Out of 9 crystals of space group Cmmm, which has a volume per atom of 29.542 Å³, within 0.600 Å³? I computed candidates one after another with PBE in the unnamed plane-wave code. For all candidates the mean atomic mass is known already:

| candidate | mean atomic mass (u) |
|---|---|
| Ca5GeN2 | 37.6 |
| AlGaC4N4 | 20.1 |
| SnPb3Se4 | 132.0 |
| WMo5 | 110.6 |
| NaH4 | 5.4 |
| Sn2TeO2 | 79.4 |
| Ta2Al5 | 71.0 |
| BiN | 111.5 |
| KBe2Br | 34.3 |

Going by past results for crystals of space group Cmmm, those with a higher mean atomic mass mostly show a larger volume per atom, and the candidate is chosen accordingly. First up: Sn2TeO2, giving 23.906 Å³. Too low. A higher mean atomic mass should help, so the next candidate is BiN, with a mean atomic mass of 111.5 u. It gives 23.746 Å³. The result of BiN moved away from the target, so the mean atomic mass is only part of the picture. As the value fell short of the target, SnPb3Se4, whose mean atomic mass is higher at 132.0 u, was calculated next and gave 29.527 Å³. This crystal fits, so the search stops.